## The biaxial strain in the (001) plane at which AgNbO3 (P4/mbm) reaches a chosen volume per atom

At which biaxial strain in the (001) plane does the volume per atom of AgNbO3 (P4/mbm) reach 12.09 Å³, within 0.04 Å³? Calculations with PBEsol in Quantum ESPRESSO 7.5 answer this. Calculations can only be carried out at the following settings: -2, -1, 0, +1 and +2 %.

We start at 0 %. The result is 11.92 Å³. It is known that stretching a crystal usually gives it more volume. Since the value so far is too low, this points the search toward +2 %, and that setting gives 12.30 Å³. A linear estimate based on the last two runs gives about +0.9 %. Running at the nearest setting, +1 %, yields 12.11 Å³. Since this value lies within the tolerance, no further run is needed.